Selection of a crystal of prescribed minimum direct gap from crystals that contain aluminium

We search 11 crystals that contain aluminium for one with a minimum direct gap of 0.69 eV within 0.06 eV, calculating minimum direct gap with r2SCAN in VASP for one candidate at a time. For guidance, the already known mean atomic mass of the candidates is tabulated below.

| candidate | mean atomic mass (u) |
|---|---|
| Sc2Al3In2N7 (R3m) | 36 |
| Al2In6AsP7 (P3m1) | 65 |
| Al8As5P3 (P2) | 43 |
| AlIn2Sb3 (P3m1) | 104 |
| AlBN2 (Pca2_1) | 16 |
| AlSbAsN (R3m) | 59 |
| AlIn2Sb3 (I-4m2) | 104 |
| Sc2AlGa2N5 (C2/m) | 33 |
| AlGaInSb3 (Cm) | 96 |
| AlGa2As2N (I-4m2) | 55 |
| Al4SbAs2P (I-4) | 51 |

For crystals that contain aluminium, a smaller minimum direct gap is mostly found together with a higher mean atomic mass, according to earlier results. Candidates are chosen accordingly.

Initial candidate: Sc2Al3In2N7, with 1.96 eV. This is above the target, so the next candidate has a higher mean atomic mass: AlSbAsN, with a mean atomic mass of 59 u. It gives 1.01 eV. A straight line through the last two results places the target at a mean atomic mass of about 67 u. The closest remaining candidate is Al2In6AsP7 (65 u), which gives 1.45 eV. Al2In6AsP7 departs from the assumed trend, so factors other than mean atomic mass also contribute. The search continues. Since the result is too high, the next candidate has a higher mean atomic mass. AlGaInSb3, with 96 u, gives 0.67 eV. This crystal meets the criterion. The search ends after four runs.